Phonon-limited resistivity at 300 K of Zn (hcp) as a function of biaxial strain in the (0001) plane

This part of the data set records a search for the biaxial strain in the (0001) plane that brings the phonon-limited resistivity at 300 K of Zn (hcp) to 5.89 μΩ cm, to within 0.10 μΩ cm, using calculations with r2SCAN in the unnamed plane-wave code. Runs can be carried out at -1.2, 0, +1.2 and +2.4 % and at no other settings.

Starting at +2.4 %, the value obtained is 6.92 μΩ cm. The search began at one end of the settings, where the result turned out too high. Only one direction was left open after that, and the following run, at +1.2 %, gave 6.17 μΩ cm.

Since the last change helped but did not go far enough, the next calculation is placed at 0 %, beyond the previous setting. It gives 5.50 μΩ cm. Although the target of 5.89 μΩ cm lies between the results of 0 % and +1.2 %, which are neighbours among the available settings, neither result is within the tolerance, so no setting was found. Of the two, +1.2 % is closer, at 6.17 μΩ cm, and a straight line through both results reaches the target near +0.7 %.